# Finding a crystal with a required maximum zone-centre phonon frequency without LO shift among crystals of space group Immm that contain iridium

Here we search 9 crystals of space group Immm that contain iridium for one with a maximum zone-centre phonon frequency without LO shift of 202 cm⁻¹, accepting a deviation of 7 cm⁻¹. The calculations, made one candidate at a time, use PET-OMat-S in UPET.

For every candidate the mean atomic mass is already known, as listed in the following table.

| candidate | mean atomic mass (u) |
|---|---|
| Pd3Ir2 | 140.74 |
| Co3Ir2 | 112.25 |
| TbIrSi2 | 101.83 |
| TiIr2WO8 | 62.01 |
| Ni4IrSi10 | 47.19 |
| Co2IrSi6 | 53.18 |
| Ni2IrSi6 | 53.12 |
| AlCo2Ir | 84.27 |
| CoIr2Si6 | 67.99 |

Within crystals of space group Immm that contain iridium, earlier results show that the maximum zone-centre phonon frequency without LO shift is mostly lower when the mean atomic mass is higher. This observation guides the choice that follows. Our starting candidate is TiIr2WO8, whose maximum zone-centre phonon frequency without LO shift is found to be 754 cm⁻¹. Since the value is too high, the next candidate should have a higher mean atomic mass. We take Co3Ir2 (112.25 u) and find 241 cm⁻¹. The result exceeds the target. Following the rule of thumb, we move to a higher mean atomic mass and calculate Pd3Ir2, whose mean atomic mass is 140.74 u. The result is 202 cm⁻¹. This is the crystal we were looking for, and the search ends here after three runs.